The candidates are 12 crystals of space group Pnma. The goal is a linear thermal expansion coefficient at 300 K of 6.9 ×10⁻⁶/K, within 0.4 ×10⁻⁶/K. We calculate the linear thermal expansion coefficient at 300 K of one candidate after another, with PET-OMAD-S in UPET 0.3.1.

The table below gives the Debye temperature for each candidate. The values come from earlier calculations.

| candidate | elastic Debye temperature (K) |
|---|---|
| ScPdSi | 425 |
| TlAgTe | 118 |
| MoP | 545 |
| ZrNiSi | 507 |
| HfPdSi | 378 |
| ZrMoSi | 498 |
| TiNiSi | 598 |
| HfNiSi | 425 |
| LuPtSi | 268 |
| BaH2 | 236 |
| Sr2Si | 255 |
| CaH2 | 579 |

Earlier results for crystals of space group Pnma help here. In these, the linear thermal expansion coefficient at 300 K is mostly smaller when the Debye temperature is higher.

Start with LuPtSi. The result is 10.1 ×10⁻⁶/K. The value is too high. A higher Debye temperature should help, so we try HfPdSi (378 K). It gives 8.9 ×10⁻⁶/K. From the last two results, a straight line points to a Debye temperature near 561 K. MoP is nearest among the rest, at 545 K. It gives 6.2 ×10⁻⁶/K. Draw a straight line through the last two results. It meets the target at a Debye temperature of about 502 K. So we try ZrMoSi, whose Debye temperature is 498 K. It gives 6.7 ×10⁻⁶/K. This crystal matches the target. The search ends.